### A screen of crystals that contain silicon for a chosen minimum direct gap

Which of 13 crystals that contain silicon has a minimum direct gap of 4.02 eV, within 0.20 eV? We calculate the minimum direct gap one candidate at a time with RPBE in VASP 6.6.1. All crystal structures used here come from an earlier relaxation with PBEsol.

Below, every candidate appears with its known mean atomic mass.

| candidate | mean atomic mass (u) |
|---|---|
| Si3N4 (P6_3/m) | 20.0 |
| SiO2 (P3_221) | 20.0 |
| Si2Sb2O7 (Fd-3m) | 37.4 |
| SiC (P6_3mc) | 20.0 |
| HfNiSi (half-Heusler) | 88.4 |
| HfSi3C4 (P3m1) | 38.8 |
| SiGeSnPbO8 (Imm2) | 46.2 |
| SnSiO4 (C2) | 35.1 |
| SiGe (Cm) | 50.4 |
| SiSnS4 (C2) | 45.8 |
| MgSiN2 (Pna2_1) | 20.1 |
| Ca4SiGe (P4/mmm) | 43.5 |
| Al4SiO8 (C2/m) | 20.3 |

The choice is guided by earlier results for crystals that contain silicon: where the mean atomic mass is higher, the minimum direct gap is mostly smaller.

Starting from SiSnS4, the calculated minimum direct gap is 1.79 eV.

The value lies below the target. Next is Al4SiO8, whose mean atomic mass of 20.3 u is lower, and it gives 4.73 eV.

Above target, so we choose a higher mean atomic mass. SnSiO4 (35.1 u) gives 3.18 eV.

Of all the crystals tried in three runs, Al4SiO8 came closest, at 4.73 eV. The results and the rule guiding the search point to a mean atomic mass between 20.3 u and 35.1 u for the wanted crystal, yet no untried candidate lies in that window, so the search stops without a match.